# The biaxial strain in the (0001) plane at which Sn3N4 (P6_3/m) reaches a given density

Task: find the biaxial strain in the (0001) plane at which Sn3N4 (P6_3/m) has a density of 6.248 g/cm³, within 0.010 g/cm³. The runs use PET-OMAD-S+D3(BJ) in UPET. Runs are possible only at -3, -2, -1 and 0 %.

We begin at 0 % and get 5.998 g/cm³. So far the value is too low. Since stretching a crystal usually lowers its density, we move to -2 %. The result is 6.165 g/cm³. The last two runs give a straight line. It reaches the target at about -3.0 %. We run at -3 %, the nearest setting, and get 6.244 g/cm³. The value lies within the tolerance, so we stop.